Dependence of the film height of ReMoS4 (single layer) on biaxial strain in its plane

Calculations with MACE-MPA-0 in MACE 0.3.16 locate the biaxial strain in its plane that brings the film height of ReMoS4 (single layer) to 3.262 Å, within 0.004 Å. The computed data cover only the settings -1.5, -0.75, 0, +0.75 and +1.5 %.

Run one, at 0 %, gives 3.307 Å. As the value is too high and the trend unknown, a second run at −0.75 % yields 3.327 Å. A linear estimate places the target at about +1.69 %. The run at the nearest setting, +1.5 %, yields 3.263 Å. The target of 3.262 Å is thus met within the tolerance.